For InCo2Ni (I4/mmm), the question is which biaxial strain in the (001) plane gives a density of 9.242 g/cm³, within 0.008 g/cm³. Calculations with PBE, run in GPAW 26.7.0, are used to answer it. The data set covers the settings -1.2, 0, +1.2 and +2.4 % and no others.

At 0 %, the starting point, the result is 9.175 g/cm³. The value so far is too low. Since stretching a crystal usually lowers its density, the next setting to try is -1.2 %, which gives 9.246 g/cm³. This meets the target within the tolerance, and the search stops after two runs.